Target: an ionisation energy of 4.9 eV, within 0.1 eV, among 11 sheets that contain hydrogen. Calculations are PBE in VASP 6.6.1, one candidate per run.

Earlier calculations give the following band gaps for the candidates:

| candidate | band gap (eV) |
|---|---|
| CaCdH4O4 | 2.837 |
| CaMgH4O4 | 3.441 |
| ZnH2O2 | 2.319 |
| GaHO2 | 2.693 |
| H3BrO | 5.229 |
| AlHS2 | 2.020 |
| H3OF | 7.062 |
| CaH2O2 | 3.687 |
| CaZnH4O4 | 2.844 |
| CaHgH4O4 | 1.842 |
| H3ClO | 5.914 |

Previous results for sheets that contain hydrogen link a larger band gap with a higher ionisation energy in most cases, and I choose the next candidate with that in mind.

1. For CaMgH4O4, the first candidate, the result is 4.7 eV.
2. That falls short, so I went to a larger band gap with CaH2O2 (3.687 eV): 4.9 eV.

That matches 4.9 eV within tolerance, so I have my crystal.